The aim was to find the biaxial strain in the (001) plane at which the mean nearest-neighbour distance of Hf2Ni3Si4 (Cmce) reached 2.4166 Å, within 0.0010 Å. This was answered with PET-MAD-S 1.6 calculations in UPET 0.3.1. Only the settings 0, +1, +2 and +3 % were available for the runs.

At 0 %, the first run gave 2.4024 Å. So far the value had been too low. It is known that stretching a crystal usually moves its atoms apart. On that basis +1 % was chosen next, and it gave 2.4099 Å. The last two runs, joined by a straight line, met the target near +1.9 %. The next run used +2 %, as near as was available, and gave 2.4170 Å. The value lay within the tolerance, which ended the search.